Using VASP 6.6.1 with SCAN, we calculate the mean nearest-neighbour distance of 14 crystals of space group P-43m one by one until one comes to 2.728 Å, within 0.040 Å.

The mean atomic masses of the candidates, known in advance, are:

\begin{tabular}{lr}
\hline
candidate & mean atomic mass (u) \\
\hline
ScB3N4 & 16.7 \\
Si3Bi4 & 131.5 \\
Ga3InP4 & 56.0 \\
Si5C3 & 22.1 \\
Si3As4 & 54.8 \\
Cd4SeS3 & 78.1 \\
In4SbP3 & 84.2 \\
Si3Ge5 & 55.9 \\
Si4GeC3 & 27.6 \\
GaB3P4 & 28.3 \\
NbAu3Se4 & 125.0 \\
MgCd7Si4 & 77.0 \\
NbCu3Se4 & 74.9 \\
B4PN3 & 14.5 \\
\hline
\end{tabular}

Earlier results for crystals of space group P-43m show that those with a higher mean atomic mass mostly have a larger mean nearest-neighbour distance. This guides the choice of candidates.

The first candidate is Si5C3, and its mean nearest-neighbour distance comes out as 1.987 Å. This is too low, so the next candidate has a higher mean atomic mass: In4SbP3, with 84.2 u. It gives 2.602 Å. The value is short of the target, so we pick NbAu3Se4, whose mean atomic mass is higher at 125.0 u. The calculation gives 2.532 Å. Against the rule of thumb, NbAu3Se4 took the value further from the target. The mean atomic mass alone does not decide the outcome, and we go on. To raise the value, the next candidate has a higher mean atomic mass. This is Si3Bi4 at 131.5 u, giving 2.719 Å. With this, the crystal that was looked for is found.